Among 10 crystals of three elements, a crystal with a mean nearest-neighbour distance of 2.593 Å, within 0.030 Å, is sought. Candidates are calculated one after the other with MACE-MPA-0 in MACE 0.3.16. Each candidate is listed below with its mean atomic mass, which was known beforehand.

\begin{tabular}{lrr}
\hline
candidate & structure & mean atomic mass (u) \\
\hline
Al2PN & Pmc2\_1 & 24.7 \\
CoCu2Ag & C2/m & 73.5 \\
Ni5Si3Ge2 & P2/m & 52.3 \\
MgGeBi2 & I-42d & 128.7 \\
Zr3TiO8 & I4/mmm & 37.5 \\
Mg3SiSe & P3m1 & 36.0 \\
TiSi4C5 & R3m & 22.0 \\
CoPtW6 & P4/mmm & 169.6 \\
MgZn3Se4 & Pmm2 & 67.0 \\
NiPdSi & P3m1 & 64.4 \\
\hline
\end{tabular}

In choosing candidates, use is made of earlier results for crystals of three elements, in which a larger mean nearest-neighbour distance was mostly found where the mean atomic mass was higher.

A first calculation was made for MgGeBi2, giving 2.807 Å. The last result lies above the target, which points to a crystal with a lower mean atomic mass. CoCu2Ag, at 73.5 u, produces 2.590 Å. The result matches the target, 2.593 Å, and this crystal is accepted. The search is completed after two runs.